## Finding the pressure at which Cd2Cu2N (P4/mmm) reaches a target density

We look for the pressure at which Cd2Cu2N (P4/mmm) has a density of 8.64 g/cm³. A difference of 0.03 g/cm³ is allowed. The runs use PET-MAD-S 1.6 in UPET 0.3.1. Only a fixed set of settings can be used. These are 0, 1.5, 3 and 6 GPa.

We start at 0 GPa. The result is 8.03 g/cm³. The last run gives a value that is too low. The next setting follows from the fact that pressure raises the density. It is 3 GPa, and it gives 8.37 g/cm³. A linear estimate puts the target at about 5.4 GPa. We choose the nearest setting, 6 GPa. The run gives 8.63 g/cm³. That is close enough. 6 GPa gives 8.63 g/cm³, which matches the target of 8.64 g/cm³.